The question is at which biaxial strain in the (001) plane the in-plane stress of Cs2Sn2Br3Cl3 (Pmm2) reaches 0.426 GPa, within 0.080 GPa. Calculations with PET-OMAD-S in UPET answer it. The calculations cover only the settings -2.4, -1.2, +1.2 and +2.4 %.

Starting at −2.4 %, the value is −0.956 GPa. The result so far is too low. Since more stretching needs more tensile stress, the next setting is +1.2 %. It gives 0.405 GPa. This meets the target of 0.426 GPa within the tolerance. The search is complete.